At which biaxial strain in the (010) plane does the minimum direct gap of Si3Ge3N8 (Pm) reach 4.560 eV, within 0.030 eV? Calculations with HSE06@PBE in GPAW answer this. All calculations used structures relaxed earlier with PBEsol. Runs are possible only at the following settings: 0, +0.75, +1.5 and +2.25 %.

At 0 % the result is 4.742 eV. Because the first run, at the end of the range, already came out too high, the search moves to the remaining side and continues with +0.75 %: 4.564 eV. The result is within the tolerance, and the search stops.